Goal: a mean nearest-neighbour distance of 3.00 Å, to within 0.04 Å. The candidates are 13 crystals of two elements. PBE+D3(BJ) calculations in GPAW 26.7.0 are run for one at a time. We already have the mean atomic mass for all candidates:

| candidate | structure | mean atomic mass (u) |
|---|---|---|
| RuS2 | CdI2 type | 55 |
| MgCu2 | P6/mmm | 50 |
| AgF2 | Pbca | 49 |
| WO2 | rutile | 72 |
| GaAs | zinc blende | 72 |
| WSe2 | R3m | 114 |
| ZrCl | wurtzite | 63 |
| ZrI4 | P2/c | 120 |
| SiC | P6_3mc | 20 |
| GaN | WC type | 42 |
| Bi2Te | P-3m1 | 182 |
| ZnAg | R-3m | 87 |
| CdI2 | P3m1 | 122 |

The choice is guided by earlier results. In crystals of two elements, a higher mean atomic mass mostly comes with a larger mean nearest-neighbour distance.

The search begins with MgCu2. It gives 2.52 Å. This falls short. A higher mean atomic mass should help, so WSe2 is tried. Its mean atomic mass is 114 u, its result 2.53 Å. Too low. We move to a higher mean atomic mass and pick Bi2Te (182 u). The result is 3.11 Å. Too high. We move to a lower mean atomic mass and pick CdI2 (122 u). The result is 3.00 Å. Close enough. This is the crystal with a result near 3.00 Å, and no more candidates are needed.